The question here is at which biaxial strain in the (100) plane the strain normal to the plane of ZrHf2Ti2N5 (Imm2) reaches −1.032 %, within 0.100 %. We answer it with LDA calculations in SIESTA. The choice is limited to -1.6, -0.8, +0.8 and +1.6 %. Runs at other settings are not possible.

We start at +0.8 % and obtain −0.507 %.

The result so far is too high, and a crystal that is stretched in a plane usually gets thinner across it. On that basis the search continues with +1.6 %, which returns −1.002 %.

That is close enough to the target of −1.032 %, and the search stops after two runs.